Which of 13 crystals of three elements has a band gap of 0.901 eV, within 0.100 eV? To find out, we calculate the band gap with PBE in GPAW for one candidate after another. All crystal structures were first relaxed with PBEsol, and the calculations were then done on those structures.

The table below gives the mean atomic mass of every candidate, which is known beforehand.

| candidate | structure | mean atomic mass (u) |
|---|---|---|
| GaAgSe2 | I-42d | 83.88 |
| CdSnO3 | Pnma | 55.82 |
| Sc3AlO6 | R3 | 25.78 |
| Sr2PbO4 | Pbam | 63.78 |
| AlB3N4 | P3m1 | 14.43 |
| Zr3HfC4 | Pm-3m | 62.53 |
| MgSb2O6 | P4_2/mnm | 40.42 |
| GaInS3 | C2/m | 56.14 |
| BaNi2Ge2 | I4/mmm | 80.00 |
| WMoSi4 | Cmme | 65.36 |
| ScAl2N3 | I-4m2 | 23.49 |
| Li6PtPb2 | P-62m | 72.35 |
| Si5Ge5C2 | Pm | 43.97 |

The choice is guided by what earlier results show for crystals of three elements: where the mean atomic mass is higher, the band gap is mostly smaller.

The first candidate is AlB3N4, whose band gap comes out at 3.550 eV.

The result lies above the target, so the search moves to a higher mean atomic mass. CdSnO3, at 55.82 u, gives 0.947 eV.

This is the crystal we were looking for, and the search ends here.